**Locating the biaxial strain in the (001) plane that yields the required in-plane stress in Al2Cu (antifluorite)**

This entry records a search for the biaxial strain in the (001) plane that brings the in-plane stress of Al2Cu (antifluorite) to -2.561 GPa, with a tolerance of 0.500 GPa. Each run uses PBE in SIESTA 5.4.2. Runs can be carried out at -3, -1.5, +1.5 and +3 %, and nowhere in between.

Starting at +3 %, the result is 4.599 GPa.
At this stage the result is too high. It is known that more stretching needs more tensile stress, so the search moved to -1.5 %, which gave -2.472 GPa.
As this is within the tolerance around the target, the search ends.